Calculations with HSE06@PBE in GPAW 26.7.0 are used to find which of 13 crystals of space group Cm that contain oxygen has a band gap of 4.3 eV to within 0.2 eV, treating one candidate at a time. Structural relaxation had been performed separately, with PBE, before the values reported here were computed.

The table below gives the known mean atomic mass of every candidate.

```
candidate,mean atomic mass (u)
CaZrO3,36
HfIn2SiO7,50
ZnSn5O6,63
Ta3NbN4O4,63
SrZrO3,45
BaSr3I4O2,94
Na2TaNbO6,42
SiGeO4,27
RbLaZrHfO6,59
CdSnO2,66
Tl6SbPO6,105
MgZrO3,33
Zn2Ga2CdGeO8,42
```

Among crystals of space group Cm that contain oxygen, earlier results indicate that a higher mean atomic mass mostly goes with a smaller band gap. The search uses this as a guide.

1. The first candidate is CdSnO2, with a calculated band gap of 1.6 eV.
2. To bring the result up, a candidate with a lower mean atomic mass is needed. The next calculation is for SiGeO4, with a mean atomic mass of 27 u, and gives 6.0 eV.
3. The result lies above the target. Moving to a higher mean atomic mass, the next candidate is HfIn2SiO7 (50 u), which gives 4.2 eV.

The crystal thus meets the target of 4.3 eV, and the search concludes.